Using PBE in VASP, we search for the biaxial strain in the (001) plane that gives Si3Ge3N8 (Pm) an in-plane stress of -3.1 GPa, within 0.6 GPa. Calculations were possible only at -1.6, -0.8, +0.8 and +1.6 %.

We start at -1.6 %, which gives -6.4 GPa.

The value so far is too low. Since more stretching needs more tensile stress, the next setting should lie on the side that corrects this, so we try -0.8 %, which gives -3.1 GPa.

That meets the target: at -0.8 % the value is -3.1 GPa, after two runs in total.